## Exercise: screening crystals of three elements for a chosen transverse speed of sound

Which of 14 crystals of three elements has a transverse speed of sound of 2.770 km/s, within 0.090 km/s? I calculate the transverse speed of sound with PET-MAD-S 1.6+D3(BJ) in UPET 0.3.1, one candidate at a time. Before starting, I list the mean nearest-neighbour distance of the candidates, which earlier calculations have already provided.

```
candidate        mean nearest-neighbour distance (Å)
GaInAs2 (R3m)                                   2.49
La2BrCl5 (Pm)                                   2.95
TaSbO5 (Pm)                                     1.92
YSc5N6 (P2/m)                                   2.24
Cs2HgTe2 (Pbam)                                 3.11
GaCuSe2 (I-42d)                                 2.40
Al2SbAs (P-4m2)                                 2.53
Cd3Hg2Te5 (R3m)                                 2.82
BaSrBi (Imm2)                                   3.49
TaNbBi2 (Imm2)                                  2.85
AlInS3 (R32)                                    2.45
In4Se3S (Pm)                                    2.60
Al6As5P (P3m1)                                  2.42
KNaSe (P4/nmm)                                  3.06
```

I choose the candidates using a trend from earlier results: among crystals of three elements, the transverse speed of sound is mostly lower where the mean nearest-neighbour distance is larger. For AlInS3, the first candidate, I get a transverse speed of sound of 3.163 km/s. I need a lower value, so I go to a crystal with a larger mean nearest-neighbour distance. For In4Se3S, with 2.60 Å, I get 1.888 km/s. The last two results, joined by a straight line, point to a mean nearest-neighbour distance of about 2.50 Å. I pick GaInAs2, the nearest remaining candidate with 2.49 Å, which gives 2.391 km/s. At this point I have to report that the search found nothing. From the rule I followed and the results collected, the mean nearest-neighbour distance of the wanted crystal should lie between 2.45 Å and 2.49 Å. No candidate still on my list has a mean nearest-neighbour distance in that range. For comparison, the closest result was GaInAs2's, 2.391 km/s.